### SiO2 (P4_32_12): adjusting pressure to obtain a required effective electron mass

At which pressure does the effective electron mass of SiO2 (P4_32_12) reach 0.499 mₑ, within 0.004 mₑ? This is determined here through LDA calculations in SIESTA. Prior to these calculations, all structures were relaxed using PBEsol. The admissible settings are limited to 0, 2.5, 5, 7.5 and 10 GPa.

The first run, at 5 GPa, gives 0.516 mₑ. Since the value is too high and the direction is not yet known, 0 GPa is tried next. The result is 0.619 mₑ. The change moved away from the target. The next run is therefore made on the opposite side, at 10 GPa, and yields 0.486 mₑ. Between 5 GPa and 10 GPa the target must be crossed, and 7.5 GPa is therefore taken next. It returns 0.497 mₑ. This lies within the tolerance, and the search ends here. By interpolation, a value of precisely 0.499 mₑ corresponds to roughly 7.24 GPa.